This memo describes a search for the biaxial strain in the (100) plane at which Al5In2 (C2/m) has a volume per atom of 18.72 Å³, within 0.02 Å³. Each run is a calculation with LDA in GPAW 26.7.0. The available settings are limited to -1, -0.5, 0, +0.5 and +1 %, and no runs are possible between or beyond them.

At +0.5 %, the first calculation gives 18.89 Å³. So far the result is too high. It is known that stretching a crystal usually gives it more volume, and this points to 0 % as the next setting. That run gives 18.80 Å³. A straight line through the last two runs reaches the target at about -0.44 %. The nearest available setting is -0.5 %, which gives 18.73 Å³. The value falls within the tolerance of the target, which completes the search in three runs.